The aim was to find, among 12 crystals that contain strontium, a crystal whose volume per atom equals 23.8 Å³ to within 0.7 Å³. Each candidate was calculated in turn using PBEsol in the unnamed code. The mean atomic mass, which is already known for every candidate, is listed below.

```
candidate,structure,mean atomic mass (u)
SrSnSe3,cubic perovskite,88.65
SrAlSi,P-6m2,47.56
SrVHO2,P4/mmm,34.31
Sr3Zn,Cu3Au type,82.06
BaSr3Ti4O12,P4/mmm,39.18
SrRu3,Cu3Au type,97.71
SrCdSiS4,Ama2,50.91
SrSi,Cmcm,57.85
SrZnIn3,I4mm,99.49
SrTiO3,cubic perovskite,36.70
SrZrO3,Imma,45.37
Sr4P2O,I4/mmm,61.20
```

The selection relied on a trend seen in earlier results for crystals that contain strontium, in which a higher mean atomic mass usually accompanies a larger volume per atom.

The search started with SrZrO3, yielding 13.7 Å³. With the result below the target, the search moved to Sr3Zn, whose mean atomic mass is higher at 82.06 u, and obtained 38.7 Å³. Joining the last two results by a straight line gives a mean atomic mass of approximately 60.19 u for the target. The candidate nearest to this, Sr4P2O (61.20 u), returned 25.6 Å³. Linear estimation from the two most recent results points to a mean atomic mass of about 58.33 u. Among the remaining crystals, SrSi, with 57.85 u, is closest and gave 26.8 Å³. Contrary to the rule of thumb, the value for SrSi lies further from the target, so the mean atomic mass is not all that matters. The search was continued. With the result above the target, the search moved to SrCdSiS4, whose mean atomic mass is lower at 50.91 u, and obtained 23.3 Å³. As the value lies within the tolerance, this is the crystal sought, found after five runs.